The search concerns 8 crystals of space group R3m that contain phosphorus, and the goal is an effective hole mass of 0.13 mₑ, within 0.01 mₑ. With PBE+D3 in CP2K 2026.2, the candidates are calculated one at a time.

The table that follows lists the band gap of each candidate, taken from earlier calculations.

```
candidate    band gap (eV)
GaBP2                0.436
Al2AsP               1.466
Al5B2As5P2           0.463
AlIn3SbP3            0.320
Al2In3As4P           0.308
Ga2AsP               0.775
Al5In2As5P2          0.848
Al4As3P              1.487
```

Among crystals of space group R3m that contain phosphorus, a larger band gap has mostly gone together with a larger effective hole mass in earlier results, and the search makes use of this.

Calculated first, GaBP2 has an effective hole mass of 0.26 mₑ. Above the target as it is, this result calls for a crystal with a smaller band gap. The choice falls on Al2In3As4P, with 0.308 eV, which gives 0.09 mₑ. A linear estimate from the two latest results places the target near a band gap of 0.338 eV. Among the remaining candidates, AlIn3SbP3 (0.320 eV) is closest, and its result is 0.13 mₑ. Since this falls within the tolerance, the search is complete and this crystal is the answer.